You wanted to know what biaxial strain in the (001) plane brings the minimum direct gap of ZnO (rock salt) to 2.763 eV, give or take 0.020 eV. I ran G0W0@PBE calculations in VASP to find out. Bear in mind that the structures were relaxed with a different method, PBE, before these runs. We can run at 0, +1.5, +3 and +4.5 %, but not at anything in between or beyond those.

To begin with I did a run at 0 % and got 2.933 eV. The first run used a setting at one end of the range, and its result was too high. That leaves only the settings on one side, so I tried +1.5 % next, which gave 2.769 eV. That falls within the tolerance, so no further runs were needed.